Using PBE+D3(BJ) in VASP, we calculate the volume per atom of 13 crystals that contain tungsten one after another until one reaches 20.7 Å³ within 0.2 Å³. Each candidate's mean atomic mass, known in advance, appears in the table below.

| candidate | structure | mean atomic mass (u) |
|---|---|---|
| WMo3Te2S6 | Pm | 76.6 |
| V3WTeSe7 | P3m1 | 84.8 |
| W4Se7S | Pm | 110.0 |
| WS2 | R3m | 82.7 |
| WMoTeSe3 | P3m1 | 107.4 |
| WMoS4 | C2/m | 68.0 |
| W3MoS8 | Imm2 | 75.3 |
| WMoO4 | Cm | 57.3 |
| WMoTe2Se2 | Imm2 | 115.5 |
| NbW2MoS8 | Imm2 | 67.8 |
| TiWSe2S2 | P-6m2 | 75.6 |
| W2Mo2Te3S5 | Cm | 91.9 |
| WSnTe3Se | P3m1 | 127.4 |

In earlier results for crystals that contain tungsten, the volume per atom is mostly larger where the mean atomic mass is higher. This guides which candidate we examine next.

The search begins with WMoO4, which yields 11.5 Å³. To bring the value up, we select WMoTe2Se2, whose mean atomic mass of 115.5 u is higher, and obtain 22.1 Å³. A linear estimate from the last two points suggests a mean atomic mass near 107.8 u. The closest remaining candidate is WMoTeSe3, at 107.4 u, giving 20.8 Å³. With this result, the search finds the crystal that matches the target of 20.7 Å³.